Finding the biaxial strain in the (001) plane that gives Cd2Bi2S4IBr (Cm) a chosen minimum direct gap

The goal is to find the biaxial strain in the (001) plane that gives Cd2Bi2S4IBr (Cm) a minimum direct gap of 1.596 eV, within 0.007 eV. Calculations with PBEsol+D3(BJ) in GPAW are used for this. The atomic positions and cells were relaxed with r2SCAN beforehand. The set of possible settings is 0, +1.2, +2.4 and +3.6 %, and no others can be run.

The first run, at 0 %, gives 1.658 eV. A value above the target at the end of the range leaves only one direction open. The run with +2.4 % comes next and gives 1.546 eV. A straight line through the last two runs reaches the target at about +1.3 %. The nearest available setting is +1.2 %. It gives 1.596 eV. This result is within the tolerance of the target. The search ends here.